The task is to identify, among 14 crystals that contain oxygen, a crystal whose effective hole mass equals 0.93 mₑ within 0.05 mₑ. Calculations are performed with r2SCAN+rVV10 in VASP 6.6.1 for one candidate at a time. As a preliminary step, the crystal structures had been relaxed with PBEsol, and these structures were then used unchanged. The starting point is the band gap of the candidates, taken from earlier calculations and given in the following table.

| candidate | structure | band gap (eV) |
|---|---|---|
| LaAlO3 | Imma | 4.3 |
| LaScO3 | P3m1 | 4.0 |
| HfSi2SnO8 | Pmmm | 2.6 |
| Al2Ga2GeO8 | C2/m | 3.6 |
| GeSn3O8 | Cmmm | 1.5 |
| LuTaO4 | I4_1/amd | 4.9 |
| WO3 | P2_1/c | 1.7 |
| GeSn3O8 | Immm | 1.7 |
| LuNbO4 | I4_1/amd | 4.5 |
| GeTeO4 | Cmmm | 0.7 |
| Si2GeSnO8 | Pmmm | 3.1 |
| SnSO | P2_13 | 0.5 |
| MnWO4 | P2/c | 1.2 |
| HfO2 | rutile | 4.5 |

Among crystals that contain oxygen, a larger band gap has in earlier results mostly gone together with a larger effective hole mass. The search uses this to decide which candidate to try.

The first candidate is HfSi2SnO8, for which the effective hole mass comes out as 1.49 mₑ.

Since the result lies above the target, we turn to a crystal with a smaller band gap, namely MnWO4 at 1.2 eV. It gives 0.95 mₑ.

The crystal therefore matches the target within the tolerance and is the one the search was looking for.